## Finding the biaxial strain in the (001) plane that sets the mean nearest-neighbour distance of Pt2SiGe (Pmc2_1)

For Pt2SiGe (Pmc2_1) we seek the biaxial strain in the (001) plane that brings its mean nearest-neighbour distance to 2.4475 Å, allowing a tolerance of 0.0005 Å. The calculations are run with MACE-MPA-0 in MACE. It should be borne in mind that the computations are limited to -2, -1, 0, +1 and +2 %.

At 0 % the calculation gives 2.4460 Å. Our value is too low at this stage. Since stretching a crystal usually moves its atoms apart, the next setting to try is +2 %, and it gives 2.4504 Å.

The straight line through the last pair of points crosses the target at about +0.7 %, so the next run is at +1 %, the nearest setting. It yields 2.4478 Å. We are within the tolerance, so the search is complete.

All of the calculations discussed so far are summarised below, in the order in which they were made.

| strain (%) | mean nearest-neighbour distance (Å) |
|---|---|
| 0 | 2.4460 |
| 2 | 2.4504 |
| 1 | 2.4478 |